The change in volume per atom across selenium-doped crystals and the search for a target value

The study searches 10 selenium-doped crystals for one with a change in volume per atom of 2.127 %, within 0.200 %. We compute the change in volume per atom for one candidate after another, using r2SCAN in the unnamed plane-wave code.

From earlier calculations, the distance to the site's neighbours of each candidate is known:

```
candidate  crystal structure                      defect  mean distance to neighbours (Å)
SiGe5N8                   Pm  Se-doped, cell of 28 atoms                           2.4756
Sc2S3                   Fddd  Se-doped, cell of 40 atoms                           2.6743
PbO2                    Pa-3  Se-doped, cell of 24 atoms                           2.6090
ZnS                   P6_3mc  Se-doped, cell of 36 atoms                           2.6405
Sr2TiO4               I4/mmm  Se-doped, cell of 35 atoms                           2.4003
In4SbAs2P               P3m1  Se-doped, cell of 32 atoms                           2.7979
Bi2TeO2               I4/mmm  Se-doped, cell of 25 atoms                           3.7115
ZnHgS2                P6_3mc  Se-doped, cell of 32 atoms                           2.5140
Ge                  P4_32_12  Se-doped, cell of 48 atoms                           2.6305
TaGaO4                  P2/c  Se-doped, cell of 24 atoms                           2.3930
```

The search draws on earlier results for selenium-doped crystals, in which the change in volume per atom is mostly smaller where the distance to the site's neighbours is larger. Our first calculation, on Se-doped Sc2S3, returns 0.537 %. Since the value lies below the target, we choose a smaller distance to the site's neighbours and calculate Se-doped Sr2TiO4 (2.4003 Å), which gives 6.466 %. A linear estimate from the last two results suggests a distance to the site's neighbours of about 2.6008 Å. Among those left, Se-doped PbO2 is nearest, at 2.6090 Å. Its result is 5.375 %. Since the value lies above the target, we choose a larger distance to the site's neighbours and calculate Se-doped ZnS (2.6405 Å), which gives 2.051 %. That meets the target of 2.127 %: Se-doped ZnS gives 2.051 %, after four runs in total.